### Mean nearest-neighbour distance of Al4GaIn2P7 (Imm2) and the biaxial strain in the (001) plane required for a given value

Calculations with MACE-MPA-0 in MACE are carried out at several values of the biaxial strain in the (001) plane until the mean nearest-neighbour distance of Al4GaIn2P7 (Imm2) lies within 0.0007 Å of 2.4158 Å. Only the settings -1, -0.5, 0, +0.5 and +1 % may be used for the runs.

A first run at -0.5 % gives 2.4056 Å.
It is known that stretching a crystal usually moves its atoms apart. With the current value too low, the appropriate next setting is therefore +0.5 %, giving 2.4124 Å.
A linear estimate from the last two results places the target near +1.00 %. The closest setting that can be used is +1 %, which yields 2.4158 Å.
The result meets the target within the tolerance, and the search stops here, after three runs.

The complete sequence of runs is tabulated below.

```
strain (%)  mean nearest-neighbour distance (Å)
-0.5                                     2.4056
0.5                                      2.4124
1                                        2.4158
```